Among 14 crystals of space group P4mm, which reaches a Fermi velocity of 4.61 ×10⁵ m/s to within 0.10 ×10⁵ m/s? GPAW calculations with WC, one candidate at a time, will tell. The calculations use structures relaxed previously with PBE.

Already available for every candidate is its mean atomic mass:

```
candidate  mean atomic mass (u)
TiFeCoCu                     57
Fe2PdPt                     103
AlNiAgPt                     97
AlCoAgPt                     97
FePdRh2                      92
TiFeCoPt                     89
TiFeCoNi                     55
FeCo2Pd                      70
NiPtSiGe                     89
Ni2PdPt                     105
AlAgPtIr                    131
FeCo2Ni                      58
Co2NiAg                      71
MnCo2Ni                      58
```

The mean atomic mass serves as a guide here, since earlier results for crystals of space group P4mm show that a higher mean atomic mass mostly comes with a higher Fermi velocity.

Starting with MnCo2Ni, the Fermi velocity comes out at 2.01 ×10⁵ m/s.

The value falls short of the target, so the next candidate has a higher mean atomic mass. Ni2PdPt, at 105 u, gives 2.65 ×10⁵ m/s.

Too low, so next comes a crystal with a higher mean atomic mass: AlAgPtIr, at 131 u. It gives 4.64 ×10⁵ m/s.

The crystal fits the target 4.61 ×10⁵ m/s. The search is finished.